# Strain along [001] under uniaxial stress required for a target mean nearest-neighbour distance in ZrN (rock salt)

Search over strain along [001] under uniaxial stress for ZrN (rock salt). Goal: mean nearest-neighbour distance 2.294 Å ± 0.001 Å. Each run uses PET-MAD-S 1.6 in UPET 0.3.1. The available settings are limited to 0, +1, +2 and +3 %.

At 0 % the result is 2.300 Å. Run one sat at the edge of the available settings and came out too high. With one side left to search, +2 % is next. Result: 2.294 Å. The result lies within tolerance. Total: two runs.